PBE+D3(BJ) calculations in the unnamed plane-wave code are used to find the pressure at which the density of Sn2TeSe2S (P3m1) equals 5.955 g/cm³ to within 0.040 g/cm³. Runs are available at 0, 2, 4 and 6 GPa and at no other settings.

At 6 GPa, the starting point, the calculation yields 6.702 g/cm³. The value obtained so far is too high. Since pressure raises the density, the next run uses 4 GPa, which gives 6.488 g/cm³.

Drawing a straight line through the last two points puts the target near −1.0 GPa. We run the closest available setting, 0 GPa, and obtain 5.939 g/cm³. This is within the tolerance, so the search is complete.